The task is to find, among 12 crystals that contain tantalum, a crystal with a maximum zone-centre phonon frequency without LO shift of 514.98 cm⁻¹ to within 20.00 cm⁻¹. Each candidate is calculated in turn with MACE-MPA-0 in MACE. Each candidate's mean atomic mass, already known, appears in the table below.

\begin{tabular}{lrr}
\hline
candidate & structure & mean atomic mass (u) \\
\hline
TiTaIr4 & F-43m & 166 \\
TaAlB4 & Pmmm & 42 \\
Y2TaN3O & Immm & 60 \\
Ta2WMoC4 & Pmm2 & 86 \\
TaSbO4 & Cmmm & 61 \\
Rb2ScTa2O8 & P4/mmm & 54 \\
Ta3As2P & Imm2 & 121 \\
HfTaNbC3 & I4mm & 81 \\
Ti3Ta2WSi2 & Pm & 93 \\
TaV4C5 & I4/mmm & 44 \\
TaBiSb2O10 & Pm & 57 \\
Ta2W2CN3 & P3m1 & 98 \\
\hline
\end{tabular}

Previous results for crystals that contain tantalum suggest that their maximum zone-centre phonon frequency without LO shift mostly falls as the mean atomic mass rises, being lower where the mean atomic mass is higher. This relation guided which candidates were tried.

1. We begin with TaBiSb2O10, which gives 850.61 cm⁻¹.
2. Since the result lies above the target, we turn to a crystal with a higher mean atomic mass, namely Ta3As2P (121 u), which yields 360.54 cm⁻¹.
3. A straight line through the last two results puts the target at a mean atomic mass of about 101 u. Of the remaining candidates, Ta2W2CN3 comes closest (98 u), and it gives 511.61 cm⁻¹.

That places it within the tolerance, and the search concludes after three runs.